Using SevenNet 0.13.0 with SevenNet-0, runs at several settings were made to find the strain along [111] under uniaxial stress at which the volume per atom of Zr3HfC4 (Pm-3m) is 12.95 Å³, within 0.01 Å³. Only the settings -2, -1, 0, +1 and +2 % were available for the runs.

The first run, at 0 %, gives 13.02 Å³. Physics gives a clear hint here: stretching a crystal usually gives it more volume. With the value too high, the next setting to try was −1 %, and it produced 12.97 Å³.

The last step went in the right direction but not far enough, so the next run was made further on at −2 %, which gives 12.91 Å³. Neither −2 % nor −1 % meets the tolerance, although the target of 12.95 Å³ lies between their results and the two settings are neighbours. The closest result is 12.97 Å³, from −1 %. Drawing a straight line between both results gives about −1.3 % for the target.